# Tuning the elastic constant C11 of AlCo (CsCl type) by pressure

At which pressure does AlCo (CsCl type) reach an elastic constant C11 of 362.74 GPa, within 4.00 GPa? We answer this with PET-OMAD-S calculations in UPET. Only the settings 0, 3, 6, 9 and 12 GPa are available for runs.

Starting at 6 GPa, the calculation yields 324.72 GPa. That is too low, and one run does not show which way to go, so a second run follows at 3 GPa. It gives 305.70 GPa. A straight line through the last two runs reaches the target at about 12.0 GPa. The nearest available setting is 12 GPa, which gives 363.52 GPa. That is close enough to the target of 362.74 GPa, and the search stops here.